Finding the biaxial strain in the (11-20) plane that gives Ge3N4 (P31c) a chosen minimum direct gap

The task is to find the biaxial strain in the (11-20) plane at which Ge3N4 (P31c) has a minimum direct gap of 2.20 eV, give or take 0.02 eV. We use PBE+D3(BJ) in CP2K and try one setting after another. The geometry of each crystal was taken from a previous relaxation, which used PBEsol as its method. Only -1.5, 0, +1.5 and +3 % are available as settings for the runs, and any answer must be chosen from among them.

The first run is made at 0 % and gives a value of 2.38 eV. That lies above the target, and one run alone cannot tell us the direction. A second run at +1.5 % gives 2.21 eV. That result is close enough to the target, 2.20 eV, and the search ends after two runs.